## Locating the biaxial strain in the (0001) plane at which In2CuGeO6 (P-6m2) attains a given strain normal to the plane

The aim was to find the biaxial strain in the (0001) plane for which In2CuGeO6 (P-6m2) has a strain normal to the plane of −1.6 %, to a tolerance of 0.3 %. Calculations were carried out with PBEsol in VASP 6.6.1. Runs are available at -2.4, -1.2, +1.2 and +2.4 % and at no other settings.

The first run was performed at −2.4 % and gave 2.9 %.
It is known that a crystal that is stretched in a plane usually gets thinner across it. With the current value too high, the search moved to +1.2 %, where the result was −1.4 %.
The result is within the tolerance, and no further runs were needed. In total the search took two runs.